**Screening of crystals that contain calcium for band gap**

Calculations with HSE06 in VASP are used to search 11 crystals that contain calcium for a band gap of 1.74 eV, within 0.20 eV. One candidate is calculated at a time. For each candidate, the formation energy is already known from previous calculations and is listed below.

| candidate | structure | formation energy (eV/atom) |
|---|---|---|
| Ca2LuRuO6 | C2/m | −2.569 |
| BaCaScNbO6 | R3 | −3.259 |
| CaTiO3 | I4/mcm | −3.306 |
| Ca2AuAs | Heusler | −0.999 |
| CaWO4 | I4_1/a | −2.669 |
| Ca6GeO8 | Fm-3m | −2.803 |
| CaGeO3 | cubic perovskite | −2.305 |
| Ca4ClF7 | Pm | −3.795 |
| CaGaAsO | P6_3mc | −1.724 |
| CaS2 | Immm | −1.375 |
| BaCaInRuO6 | F-43m | −1.970 |

Previous results for crystals that contain calcium suggest that a higher formation energy is mostly accompanied by a smaller band gap. The next candidate is chosen on this basis. The first candidate is Ca4ClF7, whose band gap comes out as 7.34 eV. To lower the result, the next crystal has a higher formation energy: CaS2, at −1.375 eV/atom. Its calculation gives 1.28 eV. Drawing a straight line through the two most recent results gives a formation energy of roughly −1.559 eV/atom. Among those left, CaGaAsO (−1.724 eV/atom) is nearest and yields 2.47 eV. The results to date indicate that the sought crystal would have its formation energy in the range −1.724 eV/atom to −1.375 eV/atom. This follows from the rule that directed the search. Of the candidates still untried, none falls within this range. The best result obtained was 1.28 eV, for CaS2.